At which strain along [0001] under uniaxial stress does the density of MgZnSe2 (P3m1) come to 4.177 g/cm³, within 0.005 g/cm³? This question is addressed by r2SCAN calculations performed with VASP 6.6.1. Runs are available exclusively at 0, +1.5, +3 and +4.5 %, and no intermediate settings were examined.

A first run is performed at 0 % and gives 4.209 g/cm³. The result to date is too high. It is established that stretching a crystal usually lowers its density, so the search continues with +1.5 %, for which a value of 4.179 g/cm³ is obtained. As this matches 4.177 g/cm³ within the tolerance, the procedure is complete after two runs.